### Finding a crystal with a chosen minimum direct gap among crystals that contain palladium

Our search covers 9 crystals that contain palladium. The target is a minimum direct gap of 0.77 eV with a tolerance of 0.05 eV. Each step is one calculation with PBEsol in VASP 6.6.1. Before we begin, it helps to see what is known. Earlier calculations give the following mean nearest-neighbour distances for the candidates.

| candidate | structure | mean nearest-neighbour distance (Å) |
|---|---|---|
| K2Pd3Se4 | Fddd | 2.6719 |
| Mg2Pd3O8 | P6_3mc | 1.9811 |
| PdPtAs4 | P-1 | 2.4222 |
| Ti4PdPt3Si4 | P-43m | 2.5191 |
| ThPdSn | half-Heusler | 2.9066 |
| HfPdSi | half-Heusler | 2.5975 |
| Cs2PdBr4 | P4/mmm | 2.7823 |
| Li2PdO2 | Immm | 1.9514 |
| CaPdF6 | R-3 | 1.9560 |

In earlier results for crystals that contain palladium, crystals with a larger mean nearest-neighbour distance mostly show a smaller minimum direct gap. The choice of candidate follows this trend.

Our first calculation is for ThPdSn. The minimum direct gap is 0.43 eV.

That is too low, so next we pick a crystal with a smaller mean nearest-neighbour distance: K2Pd3Se4, at 2.6719 Å. It gives 0.82 eV.

This is within the tolerance of the target, so this crystal is the one we were looking for.